### Sc3AlN4 (C2/m): finding the share of Sc replaced by Ga that gives a target longitudinal speed of sound

At which share of Sc replaced by Ga does the longitudinal speed of sound of Sc3AlN4 (C2/m) come to 7.66 km/s, within 0.10 km/s? We answered this with SevenNet-l3i5 calculations in SevenNet. Only 0, 33.3, 66.7 and 100 % are available as settings for the runs.

The first run, at 33.3 %, gives 8.45 km/s. Too high. The next run, at 66.7 %, shows which way to go: it gives 7.71 km/s. The target was 7.66 km/s, and this result is within the tolerance. The search ended after two runs.